## Search over pressure for a prescribed volume per atom of Mg3Zn2O5 (R-3m)

To identify the pressure giving a volume per atom of 8.91 Å³ (tolerance 0.02 Å³) for Mg3Zn2O5 (R-3m), we performed PET-OMAD-S+D3(BJ) calculations in UPET at several settings. Runs are available at 0, 2, 4 and 8 GPa and at no other settings.

The initial setting of 0 GPa results in 9.29 Å³. The current value is too high. As pressure lowers the volume per atom, the appropriate next setting is 4 GPa, and this yields 9.10 Å³. A linear estimate based on the last two points places the target near 8.0 GPa. We therefore ran at 8 GPa, the closest setting available, and obtained 8.91 Å³. As this falls within the tolerance, the search stops, having taken three runs in total.